Problem: find the pressure for which the volume per atom of TiSi2 (Fddd) is 12.8 Å³, within 0.1 Å³. Method: calculations with PET-MAD-S 1.6, carried out in UPET. We are restricted to runs at 0, 3, 6 and 12 GPa.

At 6 GPa, the first calculation gives 13.3 Å³.
It is known that pressure lowers the volume per atom. Since the value so far is too high, this points the search toward 12 GPa, and that setting gives 12.9 Å³.
Since this value lies within the tolerance, no further run is needed.